# Determination of the pressure at which Rb3Na2Br5 (I4/mmm) attains a specified volume per atom

At which pressure does the volume per atom of Rb3Na2Br5 (I4/mmm) come to 29.024 Å³, to within 0.500 Å³? This is answered here by PBE calculations using VASP 6.6.1. Runs are limited to the following settings: 0, 2, 4, 6 and 8 GPa.

Starting at 0 GPa, the calculation yields 37.692 Å³. The current value being too high, the next setting is taken on the side indicated by the fact that pressure lowers the volume per atom. At 2 GPa, 33.568 Å³ is found. From a straight line through the two latest points, the target is expected at about 4.2 GPa. A run at 4 GPa, the nearest possible setting, gives 31.038 Å³. On a straight line through the last two results the target lies near 5.6 GPa. This is approximated by 6 GPa, which gives 29.198 Å³. The result agrees with the target, 29.024 Å³, to within the tolerance. The search is therefore stopped.